The task is to find which of 12 crystals of four elements has a density of 5.5 g/cm³, within 0.3 g/cm³. The density is calculated for one candidate at a time, with PW91 in SIESTA. Each candidate's mean atomic mass is given in the following table.

```
candidate     structure  mean atomic mass (u)
GaNiCuPd          F-43m                 74.60
ScAl2GaN4            Pm                 28.08
ZrTiPb2O6          P4mm                 64.95
Sr3Zn6Sb2As4       C2/m                 79.89
SrZrAl2O6        P4/mmm                 32.88
BaZr2PbO6          Pmm2                 62.30
HfTa2Nb2C5         Imm2                 78.63
HfMoCN              P-6                 75.11
CsYCdN2           P-4m2                 72.45
Nb3AlPtMo3           R3                 98.58
Na6BrClO2         Fm-3m                 28.53
AlNiCuAg          F-43m                 64.27
```

Among crystals of four elements, a higher mean atomic mass mostly goes with a higher density. Earlier results show this. The choice of candidate follows from it.

The search starts with AlNiCuAg. The result is 7.7 g/cm³. That is too high. The next candidate has a lower mean atomic mass. It is SrZrAl2O6, with a mean atomic mass of 32.88 u. It gives 5.3 g/cm³. It matches the target of 5.5 g/cm³. The search stops after two runs.